Which pressure gives CuPt (R-3m) a volume per atom of 13.68 Å³, allowing 0.05 Å³? The answer comes from calculations with MACE-MPA-0, run in MACE. Runs can only be done at 0, 5, 10, 15 and 20 GPa. Nothing in between is available.

At 0 GPa, the first calculation yields 13.99 Å³.

So far the result is too high. It is known that pressure lowers the volume per atom. This points to 5 GPa as the next setting, and it gives 13.66 Å³.

This meets the tolerance, which ends the search after two runs.

Between the runs, interpolation gives about 4.70 GPa as the point of exactly 13.68 Å³.